Among 12 crystals that contain silicon, a crystal with a minimum direct gap of 1.3 eV, within 0.2 eV, is sought. Candidates are calculated one after another with HSE06, using VASP 6.6.1. Structural relaxation had been performed separately, with PBE, before the values reported here were computed. The mean atomic mass is already known for each candidate and is listed in the following table.

```
candidate        mean atomic mass (u)
Si4GeC5 (I-4m2)                  24.5
Si3Sn2C5 (P3m1)                  38.2
TiSiO4 (F222)                    23.3
OsSi (P2_13)                    109.2
HfSiO4 (F-43m)                   45.1
SnSiO4 (C222_1)                  35.1
Si2GePbO8 (Pm)                   38.7
Mg2ZrSiO6 (R3)                   26.4
Si3Ge (Cmcm)                     39.2
SiO2 (C222_1)                    20.0
WSi2PbO8 (Pm)                    47.9
SnSiO4 (P6_3)                    35.1
```

In earlier results for crystals that contain silicon, the mean atomic masses and minimum direct gaps mostly move in opposite directions: a higher mean atomic mass goes with a smaller minimum direct gap. The search draws on this.

Beginning with Mg2ZrSiO6, the calculation yields a minimum direct gap of 6.4 eV.

This is above the target, so a crystal with a higher mean atomic mass is taken next. The choice is OsSi, whose mean atomic mass is 109.2 u, and it gives 1.2 eV.

The crystal thus meets the target of 1.3 eV, and the search concludes.